# Volume per atom of Hf4ZnAu (C2/m) as a function of share of Hf replaced by Ti

This search determines the share of Hf replaced by Ti that brings the volume per atom of Hf4ZnAu (C2/m) to 17.85 Å³ (tolerance 0.20 Å³). Each run is a PBEsol calculation in Quantum ESPRESSO. Runs are available only at 0, 25, 50, 75 and 100 %.

The first run, at 0 %, gives 19.42 Å³. With the first run at an end of the range and its result too high, the remaining candidates lie on one side. 50 % is run next and gives 17.73 Å³. With 17.73 Å³ at 50 %, the target of 17.85 Å³ is reached after two runs.